# Which of the crystals that contain mercury has the wanted minimum direct gap

A minimum direct gap of 2.71 eV, within 0.05 eV, is wanted from one of 10 crystals that contain mercury. Calculations with mBJ in VASP test the candidates one after another. Before these calculations, each structure was relaxed with LDA.

The mean atomic mass is already known for each candidate.

\begin{tabular}{lrr}
\hline
candidate & structure & mean atomic mass (u) \\
\hline
CdHg2Se3 & C222 & 125.1 \\
Mg4CdHgO6 & P2/m & 42.2 \\
CdHg2Te3 & C222 & 149.4 \\
Hg2GeSe4 & I-4 & 112.8 \\
HfHg2Se4 & I-4 & 127.9 \\
Hg2SnSe4 & I-4 & 119.4 \\
HgPbTeS & R3m & 141.9 \\
TiHg2Se4 & I-4 & 109.3 \\
CdHgSeS & R3m & 106.0 \\
Hg3SeS2 & P3m1 & 124.1 \\
\hline
\end{tabular}

For crystals that contain mercury, earlier results show that a higher mean atomic mass mostly goes with a smaller minimum direct gap. This guides the choice.

1. First comes TiHg2Se4, with a result of 1.57 eV.
2. This lies below the target. We move to a lower mean atomic mass and pick Mg4CdHgO6 (42.2 u). It gives 2.74 eV.

That matches the target of 2.71 eV. The search ends here.